Here the aim is to adjust the pressure until the maximum zone-centre phonon frequency without LO shift of H3SeC4 (P2_1/c) comes within 2 cm⁻¹ of 3181 cm⁻¹. Each run is a calculation with PET-OMat-S+D3(BJ) in UPET 0.3.1. In the present case, a calculation can be run at 0, 1.5, 3 and 6 GPa only.

At 0 GPa, the calculated value is 3170 cm⁻¹.

With the first run at an end of the range and its result too low, the remaining candidates lie on one side. 1.5 GPa is run next and gives 3180 cm⁻¹.

The result meets the target of 3181 cm⁻¹ within the tolerance, and no further runs are needed.